Finding the biaxial strain in its plane that gives WSeS (single layer) the wanted minimum direct gap

We looked for the biaxial strain in its plane at which the minimum direct gap of WSeS (single layer) comes to 2.231 eV, give or take 0.020 eV. All runs were done with GLLB-SC in GPAW. The crystal structures were relaxed with PBEsol before these calculations. We only have calculations at -1, -0.5, 0, +0.5 and +1 %, so those are the settings to choose from.

A first calculation at 0 % comes out at 2.356 eV. This is too high. A single run can't tell us which way to move, so the next run is at +1 %, giving 2.203 eV. The runs at 0 % and +1 % fall on either side of the target, so we pick +0.5 % between them. The result is 2.281 eV. Between the neighbouring settings +0.5 % and +1 % the result passes the target of 2.231 eV, but both miss it by more than the tolerance. So no setting fits. The closest one is +1 %, with 2.203 eV, and a straight line between the two results crosses the target at about +0.82 %.